The volume per atom of TiAl (P4/mmm) is to be brought to 16.18 Å³, within 0.02 Å³, by varying the biaxial strain in the plane normal to [001]. Each run is a PBE calculation in the unnamed plane-wave code. Runs are possible only at the following settings: -2.15, -1.06, -0.82 and 0 %.

The search starts at -2.15 %, which gives 15.88 Å³. So far the value is too low, and stretching a crystal usually gives it more volume. Hence the next run uses -1.06 %. Result: 16.07 Å³. A linear estimate from the last two runs gives about -0.43 %. The next run uses the nearest setting, -0.82 %, and gives 16.11 Å³. The last two runs give a linear estimate of about -0.40 %. At 0 %, the nearest available setting, the result is 16.23 Å³. Result: no setting qualifies. The neighbours -0.82 % and 0 % bracket 16.18 Å³ without reaching the tolerance. 0 % is nearer, with 16.23 Å³. On a straight line between them, 16.18 Å³ is reached at about -0.34 %.